## Finding the pressure that gives In2CoCu (P-6m2) a target volume per atom

We look for the pressure at which In2CoCu (P-6m2) has a volume per atom of 15.47 Å³, within 0.07 Å³, and run PBEsol calculations in the unnamed plane-wave code to find it. For this question, the data set offers runs at 0, 3, 6, 9 and 12 GPa and nowhere else.

We start at 9 GPa and obtain 15.12 Å³. Because the value is too low and pressure lowers the volume per atom, the search chooses 6 GPa next. That run returns 15.45 Å³. That matches the target of 15.47 Å³ within the tolerance, and the search ends after two runs.